Calculations with PET-MAD-S 1.6 in UPET are used to find a suitable biaxial strain in the (001) plane for Al3Sb2As (Imm2). The target is a density of 4.148 g/cm³. The tolerance is 0.007 g/cm³. Only the settings -3, -2, -1 and 0 % are available for runs.

The search starts at 0 %. The result is 4.064 g/cm³. The value so far is too low. Since stretching a crystal usually lowers its density, the next setting is taken from the side this points to. That setting is −2 %. It gives 4.151 g/cm³. The target of 4.148 g/cm³ is reached within the tolerance. The search stops after two runs.